### Determination of the biaxial strain in the (001) plane that yields a prescribed mean nearest-neighbour distance in TiO2 (I4_1/amd)

For TiO2 (I4_1/amd), the biaxial strain in the (001) plane giving a mean nearest-neighbour distance of 1.973 Å within 0.003 Å is searched for, using PET-OMat-S as implemented in UPET 0.3.1. The settings considered here are restricted to -1, 0, +1 and +2 %.

The first run, at 0 %, yields 1.950 Å.

It is known that stretching a crystal usually moves its atoms apart. With the current value too low, the calculation was therefore repeated at +2 %, which yielded 1.978 Å.

With the target lying between the values at 0 % and +2 %, the next calculation is performed at +1 % and results in 1.964 Å.

Between the neighbouring settings +1 % and +2 %, the computed values pass the target of 1.973 Å, but neither is within the tolerance. The smallest deviation is found for +2 %, at 1.978 Å. Interpolating linearly between the two gives an estimate of about +1.6 % for the target.